A mean nearest-neighbour distance of 2.731 Å, within 0.002 Å, is targeted for Pt (fcc) by varying the thickness of a film with (001) faces. All runs were made in VASP with LDA. Runs can only be performed at the following settings: 3.9, 7.8, 11.7 and 15.6 Å.

Starting at 3.9 Å, the result is 2.690 Å. A result that is too low at the edge of the range leaves only one direction open. Accordingly, 7.8 Å was chosen next, giving 2.716 Å. Moving in the same direction, a run at 11.7 Å was made, since the last step did not go far enough. It yields 2.732 Å. The result is close enough to the target of 2.731 Å, and three runs were needed in total.